At which biaxial strain in the (11-20) plane does the mean nearest-neighbour distance of ZnSnO3 (R3c) reach 2.0220 Å, within 0.0005 Å? We answer this with rigid-ion Morse calculations in LAMMPS. Runs can be performed at -0.75, 0, +0.75 and +1.5 %, but not at any intermediate setting.

A first run at 0 % gives 2.0181 Å.

The value we have is too low, and stretching a crystal usually moves its atoms apart. This places the next run at +1.5 %, which returns 2.0217 Å. This lies within the tolerance, which completes the search.